**Matching a set effective electron mass: survey of crystals of four elements**

The task is to find which of 14 crystals of four elements has an effective electron mass of 0.977 mₑ, to within 0.070 mₑ. The effective electron mass is calculated for one candidate at a time with mBJ in VASP 6.6.1. All structures were first relaxed at the r2SCAN level.

For each candidate, the band gap from previous calculations is tabulated below.

```
candidate    structure  band gap (eV)
InTlTeS4           I-4          1.500
MgCdSeS           Pmm2          2.937
Mg2ZnCd2Te5        R3m          2.091
Sr2NiWO6          I4/m          3.211
SrTi3Pb2O9        Amm2          2.577
YScAl4N6            Pm          2.278
LaSc3Al4O12      Im-3m          2.428
MgPb4Se2S3          Cm          1.334
ZrIn2PbO6          R32          2.733
CaHgC2O6           R-3          4.076
LaY2Sc3O9           Cm          4.527
YScIn4N6            Cm          2.369
NiWPb2O6         Fm-3m          3.002
Si6GeSnO16        C2/m          5.259
```

Among crystals of four elements, a larger band gap has generally gone with a larger effective electron mass in earlier results, and the search is steered accordingly. Starting with YScAl4N6, the effective electron mass comes out at 0.627 mₑ. Next comes ZrIn2PbO6, chosen for its larger band gap of 2.733 eV because the last result was too low, and it yields 1.211 mₑ. The straight line through the two latest results meets the target at a band gap of about 2.551 eV. Among the remaining crystals SrTi3Pb2O9, with 2.577 eV, is closest, and its result is 0.991 mₑ. That identifies the crystal sought. The search is complete after three runs.